**Cu2O (Pn-3m): adjusting share of O replaced by Se to obtain a required volume per atom**

At which share of O replaced by Se does the volume per atom of Cu2O (Pn-3m) reach 24.0 Å³, within 0.5 Å³? This is determined here through HSE06 calculations in the unnamed code. The admissible settings are limited to 0, 25, 50, 75 and 100 %.

The search begins at 50 %, which gives 17.8 Å³.

Since the value is too low and the direction is not yet known, 100 % is tried next. The result is 24.0 Å³.

The target is thereby reached within the tolerance, which ends the search after a total of two runs.